This section looks for the biaxial strain in the (100) plane at which the mean nearest-neighbour distance of Ti5Te2Se2 (C2/m) comes to 2.6072 Å (to within 0.0020 Å). The calculations use PET-OMAD-S in UPET. A run may be requested at -3.6, -2.4, -1.2 and 0 %, but not at any other setting.

We begin at 0 %, which gives 2.6147 Å. As things stand the result is too high. We know that stretching a crystal usually moves its atoms apart, and this points towards −1.2 %. That setting gives 2.6070 Å.

The value lies inside the tolerance, so the search finishes with two runs. To reach 2.6072 Å exactly, interpolation between the runs suggests a setting of about −1.17 %.